We searched for the share of As replaced by P that gave Al2SbAs (P3m1) a volume per atom of 25.431 Å³, within 0.070 Å³. The calculations used PBEsol in the unnamed code. Runs were possible only at 0, 33.3, 66.7 and 100 %.

At 66.7 %, the first run gave 24.953 Å³. The value lay below the target. One run could not tell us which way to move. At 0 %, we got 25.892 Å³.

A linear estimate put the target at about 33 %. The next run used 33.3 %, the nearest setting. Result: 25.417 Å³. This was within the tolerance. The search stopped.